**Choosing from crystals that contain antimony by maximum zone-centre phonon frequency without LO shift**

Among 9 crystals that contain antimony, the aim is one with a maximum zone-centre phonon frequency without LO shift of 358 cm⁻¹, within 8 cm⁻¹. Candidates are calculated one after another with PET-MAD-S 1.6 in UPET.

For every candidate, the mean atomic mass is known in advance:

| candidate | structure | mean atomic mass (u) |
|---|---|---|
| Al2In3Sb4N | R3m | 89.95 |
| Ga2SbP | R3m | 73.05 |
| LiSbTe2 | R-3m | 95.97 |
| K4CdSb2 | R-3m | 73.19 |
| In5Sb4As | R3m | 113.61 |
| AlIn4Sb5 | R3m | 109.51 |
| NiSb2 | Pnnm | 100.74 |
| AlGa2SbP2 | Cm | 58.36 |
| Zr3W3Sb2 | R32 | 133.59 |

Earlier results for crystals that contain antimony show that those with a higher mean atomic mass mostly have a lower maximum zone-centre phonon frequency without LO shift. I used this to choose the candidates.

First candidate: LiSbTe2, giving 211 cm⁻¹. Since the value is too low, the next choice is Ga2SbP, whose mean atomic mass is lower at 73.05 u. The result is 344 cm⁻¹. That is too low, so the next candidate has a lower mean atomic mass: AlGa2SbP2, at 58.36 u. It gives 420 cm⁻¹. After three runs, I have stopped the search with nothing found. The results and the search rule put the mean atomic mass of the wanted crystal between 58.36 u and 73.05 u, with 358 cm⁻¹ as the aim, but no candidate left untried lies in that interval. The closest was Ga2SbP, with 344 cm⁻¹.